**NaF (rock salt) and thickness of a film with (001) faces: a step-by-step search for a wanted electron affinity**

Here we search for the thickness of a film with (001) faces that brings the electron affinity of NaF (rock salt) to 0.62 eV, to within 0.01 eV. Each trial is a calculation with r2SCAN+D3(BJ) in VASP. The structures used here were not relaxed with the same method but had been relaxed beforehand with LDA. Only 4.5, 6.8, 9 and 11.3 Å are available as settings for the runs, and any answer must be chosen from among them.

Our first calculation, at 9 Å, yields 0.50 eV.

That lies below the target, and one run alone cannot tell us the direction. A second run at 11.3 Å gives 0.49 eV.

The step went the wrong way. A run at 6.8 Å, on the opposite side, gives 0.54 eV.

We moved the right way, but the target has not been reached yet. The next run, further on at 4.5 Å, gives 0.61 eV.

This is close enough to 0.62 eV to count as a match, so no further runs are needed. In total we made four runs.